Search over biaxial strain in the (0001) plane for the wanted minimum direct gap of CuHClF (R3m)

The question for CuHClF (R3m) is at which biaxial strain in the (0001) plane its minimum direct gap reaches 1.174 eV, within 0.006 eV. We are answering it with PBE+D3(BJ) calculations in the unnamed code. The available settings are -1, 0, +1 and +2 %, and nothing in between can be run.

First up is the run at 0 %, which gives 1.135 eV. Since the value is too low and one run can't show the direction, we checked +1 % as well, which gives 1.095 eV.

From the last two points, a straight line hits the target at roughly -1.0 %. The closest setting on offer is -1 %, with a result of 1.173 eV. That is within the tolerance, so the search ends here after three runs.

All runs from this round are collected below, oldest first.

```
strain (%)  minimum direct gap (eV)
0                             1.135
1                             1.095
-1                            1.173
```